What strain along [001] under uniaxial stress gives Mn6GeSnC2 (P4/mmm) the maximum atomic spin moment we want?

The aim is to find the strain along [001] under uniaxial stress that gives Mn6GeSnC2 (P4/mmm) a maximum atomic spin moment of 1.47 μB, within 0.05 μB. This is worked out with a series of calculations using PBE in VASP. Runs are possible at 0, +1, +2 and +3 %, and at no other settings.

The first run, at +3 %, gives 2.25 μB. The opening run sat at one end of the range of settings, and its value was too high. With only one direction left to explore, we move to +1 %, which produces 1.45 μB. This meets the target of 1.47 μB within the tolerance, so no further runs are needed. In all, the search took two runs.